**The elastic constant C12 of crystals of two elements: a targeted screening**

Which of 12 crystals of two elements has an elastic constant C12 of 73.8 GPa, within 4.0 GPa? We calculate the elastic constant C12 one candidate at a time with PBEsol in GPAW.

The candidates and their volumes per atom, known from earlier calculations, are listed below.

```
candidate    structure  volume per atom (Å³)
LuTe         rock salt                26.296
TiZn2      cubic Laves                14.438
Hg3Bi            Fm-3m                25.075
BaPd2      cubic Laves                20.838
AgRh3           P4/mmm                14.385
HfNi2      cubic Laves                13.330
VO2             rutile                 9.734
MgTe3          P-42_1m                32.560
AlAs         NiAs type                18.082
LaAu         CsCl type                25.768
In2O             Pn-3m                20.988
SiGe       zinc blende                21.453
```

For crystals of two elements, earlier results indicate that the elastic constant C12 is mostly lower where the volume per atom is larger, and the search made use of this. The search starts with MgTe3, for which the elastic constant C12 is 38.4 GPa. The value falls short of the target, so the next candidate has a smaller volume per atom. This is LuTe, with 26.296 Å³, and it gives 14.6 GPa. Against the rule of thumb, the step to LuTe moved the result away from the target. The volume per atom is therefore not all that matters, and we carry on. With the result too low, the search moves to BaPd2, whose volume per atom of 20.838 Å³ is smaller, and obtains 74.4 GPa. The search ends with BaPd2, whose result of 74.4 GPa meets the target of 73.8 GPa, after three runs.